The search for a given bulk modulus among crystals of three elements

The aim is to identify which of 10 crystals of three elements has a bulk modulus of 43.2 GPa, to within 6.0 GPa. The bulk modulus is calculated with PBE in CP2K, one candidate at a time. The mean nearest-neighbour distance of each candidate is known from earlier calculations and is listed in the following table.

```json
[
  {"candidate": "BiVO4 (P2/m)", "mean nearest-neighbour distance (Å)": 1.96},
  {"candidate": "SiGe3Pb2 (Cm)", "mean nearest-neighbour distance (Å)": 2.55},
  {"candidate": "Ga3InSb4 (P3m1)", "mean nearest-neighbour distance (Å)": 2.73},
  {"candidate": "LiPbP (P4_2/mmc)", "mean nearest-neighbour distance (Å)": 2.56},
  {"candidate": "WSiC2 (P3m1)", "mean nearest-neighbour distance (Å)": 1.94},
  {"candidate": "Na2BrCl (P4/mmm)", "mean nearest-neighbour distance (Å)": 2.95},
  {"candidate": "ZrGeO4 (Cmmm)", "mean nearest-neighbour distance (Å)": 1.98},
  {"candidate": "CoNiSi4 (P4/mmm)", "mean nearest-neighbour distance (Å)": 2.32},
  {"candidate": "Al2InBi3 (P3m1)", "mean nearest-neighbour distance (Å)": 2.81},
  {"candidate": "Al2CoCu (P4/mmm)", "mean nearest-neighbour distance (Å)": 2.50}
]
```

In selecting candidates, use is made of the observation, based on earlier results for crystals of three elements, that a larger mean nearest-neighbour distance is mostly associated with a lower bulk modulus.

1. Starting with CoNiSi4, the calculated bulk modulus is 162.4 GPa.
2. Since the result exceeds the target, the next candidate is chosen with a larger mean nearest-neighbour distance. This is Na2BrCl, with a mean nearest-neighbour distance of 2.95 Å, and its calculation yields 20.8 GPa.
3. The straight line defined by the last two results reaches the target at a mean nearest-neighbour distance of approximately 2.85 Å. The next calculation is therefore made for Al2InBi3, whose mean nearest-neighbour distance of 2.81 Å is closest, and gives 36.2 GPa.
4. Linear estimation from the two latest results indicates a mean nearest-neighbour distance of about 2.75 Å. Of those remaining, Ga3InSb4 (2.73 Å) is the nearest, and it gives 41.7 GPa.

The target is met by Ga3InSb4, at 41.7 GPa, after four runs in total.